Problem: which of 12 films that contain silver has a density of states near the Fermi level of 1.22 states/eV per atom, within 0.04 states/eV per atom? I calculate the density of states near the Fermi level with r2SCAN in the unnamed code, one candidate at a time.

For each candidate I already know the mean nearest-neighbour distance from earlier calculations:

| candidate | crystal structure | film | mean nearest-neighbour distance (Å) |
|---|---|---|---|
| Al4In8Cu3Ag3(100) | – | 10 Å, Al at the surface | 2.64 |
| Cu7Ag2(110) | – | 11 Å, Ag at the surface | 2.51 |
| Zn2Al21Ag5(11-20) | – | 10 Å, Zn at the surface | 2.72 |
| Th2Ag(101) | – | 9 Å, Ag at the surface | 3.08 |
| Zr2Ag(001) | I4/mmm | 6.0 Å | 2.97 |
| Al3Ag(11-20) | – | 10 Å, Ag at the surface | 2.74 |
| InCu2Ag2Sn(001) | – | 13 Å, In at the surface | 2.70 |
| InNiAg(100) | I4mm | 9.4 Å | 2.56 |
| Al5Ag(001) | P2/m | 13.9 Å | 2.82 |
| Cr2Ag3AuO4(10-10) | – | 10 Å, Au at the surface | 2.04 |
| Ti4Al5Ag(110) | P4/mmm | 4.0 Å | 2.68 |
| Al5Cu5Ag3Ir2(100) | – | 8 Å, Ir at the surface | 2.52 |

Earlier results for films that contain silver show that those with a larger mean nearest-neighbour distance mostly have a higher density of states near the Fermi level. I use this to choose the next candidate.

I begin with Zn2Al21Ag5(11-20) and get a density of states near the Fermi level of 0.44 states/eV per atom. The value is too low, so the next candidate is Th2Ag(101), with a larger mean nearest-neighbour distance of 3.08 Å. It yields 1.22 states/eV per atom. That matches the target of 1.22 states/eV per atom within the tolerance, so I stop here.